The share of Ba replaced by Ca is sought at which the formation energy of Ba3PbO (Pm-3m) comes to -1.40 eV/atom, to within 0.01 eV/atom. Runs use MACE-MPA-0 with MACE. Calculations are available only at 0, 33.3, 66.7 and 100 %.

First run: 100 %, giving -1.62 eV/atom. Because the first run, at the end of the range, gave too low a value, all remaining candidates lie on one side. The next is 66.7 %, with a result of -1.47 eV/atom. The last step went the right way but not far enough, so 33.3 % is next. It gives -1.42 eV/atom. The change was in the right direction but too small. A run further on, at 0 %, gives -1.40 eV/atom. The result lies within the tolerance, and the search stops here.